The question to be answered is at which strain along [110] under uniaxial stress the uniaxial stress of Sr2FeClO3 (P4/nmm) reaches 2.492 GPa, within 0.500 GPa. It is answered by calculations with PBEsol in VASP 6.6.1. Only a limited set of settings is available for the calculations, namely -3, -1.5, +1.5 and +3 %.

First, the calculation is carried out at +3 %. The result is 4.619 GPa. The next setting is fixed by the observation that more stretching needs more tensile stress. As the present value is too high, the run is made at -1.5 %. It gives -2.383 GPa. Drawing a straight line through the two most recent results places the target at about +1.6 %. The calculation is carried out at +1.5 %, the setting closest to this, giving 2.368 GPa. This value is accepted, as it lies within the tolerance of the target.

The runs are collected in the following table, in the order in which they were made.

\begin{tabular}{lr}
\hline
strain (\%) & uniaxial stress (GPa) \\
\hline
3 & 4.619 \\
-1.5 & -2.383 \\
1.5 & 2.368 \\
\hline
\end{tabular}